The aim is to find the biaxial strain in the (0001) plane at which Si5GeN8 (R-3m) has a minimum direct gap of 2.47 eV, to within 0.01 eV. The runs use PBEsol in VASP. The settings available for the runs are -3, -2, -1 and 0 %, and no others.

First setting: 0 %. Result: 2.37 eV. The value from the first run, made at the extreme setting, is too low. With only one direction left, we take −2 % next. The result is 2.55 eV. A straight line through the last two runs reaches the target at about −1.1 %. The nearest available setting is −1 %, which gives 2.47 eV. This meets the target of 2.47 eV within the tolerance. The search is complete.